The question considered here is which of 14 crystals that contain magnesium reaches an elastic constant C13 of 28.8 GPa to within 2.0 GPa. Calculations in the unnamed code with PBE address it, candidate by candidate. The formation energy of each candidate is known from earlier calculations and is listed in the following table.

<table>
<tr><th>candidate</th><th>structure</th><th>formation energy (eV/atom)</th></tr>
<tr><td>MgHgTeSe</td><td>P3m1</td><td>-0.63</td></tr>
<tr><td>Mg2ZrTiS6</td><td>R3</td><td>-1.38</td></tr>
<tr><td>MgSiO3</td><td>R-3</td><td>-2.68</td></tr>
<tr><td>MgTiO3</td><td>R-3</td><td>-2.95</td></tr>
<tr><td>Li2MgSn</td><td>P4/mmm</td><td>-0.28</td></tr>
<tr><td>MgZn2Cd2S5</td><td>R3m</td><td>-0.85</td></tr>
<tr><td>MgZnSi2O6</td><td>R3</td><td>-2.40</td></tr>
<tr><td>Ca2MgGe2Pb</td><td>P-4m2</td><td>-0.28</td></tr>
<tr><td>MgGeN2</td><td>P3m1</td><td>-0.34</td></tr>
<tr><td>MgZn2O3</td><td>P3m1</td><td>-1.82</td></tr>
<tr><td>Mg2SnSe3</td><td>P-3m1</td><td>-0.93</td></tr>
<tr><td>Mg3ZnSe3S</td><td>R3m</td><td>-1.14</td></tr>
<tr><td>Mg4Ti2SiGeO12</td><td>R3</td><td>-2.64</td></tr>
<tr><td>MgZn4S5</td><td>R3m</td><td>-0.94</td></tr>
</table>

Among crystals that contain magnesium, a higher formation energy has generally been found to accompany a lower elastic constant C13 in earlier results. The selection of candidates is guided accordingly. For MgZn4S5, the first crystal considered, the elastic constant C13 comes out as 38.5 GPa. Since the result exceeds the target, the next candidate is chosen with a higher formation energy. This is MgGeN2, with a formation energy of -0.34 eV/atom, and its calculation yields 59.0 GPa. With MgGeN2, the result diverged from the target in spite of the rule of thumb, which suggests that more than the formation energy is involved. To lower the result, a candidate with a higher formation energy is selected, namely Li2MgSn (-0.28 eV/atom). It yields 28.3 GPa. With this result, the crystal sought has been found, the target of 28.8 GPa having been met after three runs.